## Screening crystals of three elements by volume per atom

Search across 14 crystals of three elements. Target volume per atom: 8.9 Å³ ± 1.0 Å³. Each candidate is run with RPBE+D3 in VASP 6.6.1. The table lists the known mean atomic mass of each candidate.

| candidate | structure | mean atomic mass (u) |
|---|---|---|
| LiSnP | P4/nmm | 52 |
| AlInAs2 | Pmn2_1 | 73 |
| Hg4Se3S | P-43m | 134 |
| Si2GeC | R3m | 35 |
| AlB3As4 | P-43m | 45 |
| Cd3HgTe4 | P-43m | 131 |
| BiClO | P4/nmm | 87 |
| In2TeSe | R3m | 109 |
| MgSnP | P4/nmm | 58 |
| Ga4SbAs3 | P3m1 | 78 |
| InAlSb2 | P-4m2 | 96 |
| GeSnC14 | P-4m2 | 22 |
| AlInAs2 | P-4m2 | 73 |
| Si3GeO8 | Immm | 24 |

Earlier results on crystals of three elements show a trend: where mean atomic mass is higher, volume per atom is mostly larger. Candidates are chosen with this in mind.

1. AlB3As4 is run first and gives 16.2 Å³.
2. The result is above target, so GeSnC14, with a lower mean atomic mass of 22 u, is next. It gives 7.7 Å³.
3. Line through the last two results: mean atomic mass ≈ 25 u. Nearest candidate left is Si3GeO8 at 24 u. It gives 8.4 Å³.

Match found after three runs: this is the crystal that was sought.